Screening of single layers for a target work function

Sought: a crystal, out of 11 single layers, whose work function is within 0.1 eV of 5.7 eV. Method: PBE+D3(BJ). Program: GPAW. One candidate per run.

Table: mean nearest-neighbour distance of the candidates, from earlier calculations.

```
candidate	mean nearest-neighbour distance (Å)
ZrHf2TaSe8	2.64
WMoTe4	2.73
ZrTaS4	2.49
TaMoS4	2.43
Ti3SnS8	2.45
VSnSe4	2.55
TaSnS4	2.49
WSe2	2.54
VAlSe4	2.49
Nb2CS2	2.33
SnTe2	2.95
```

Among single layers, a larger mean nearest-neighbour distance mostly goes with a smaller work function, according to earlier results. The choice of the next candidate follows this trend.

Starting with ZrTaS4 gives 5.2 eV.

Too low. Moving to a smaller mean nearest-neighbour distance, Nb2CS2 (2.33 Å) is calculated next and gives 5.6 eV.

This is within the tolerance of the target, so this crystal is the one sought.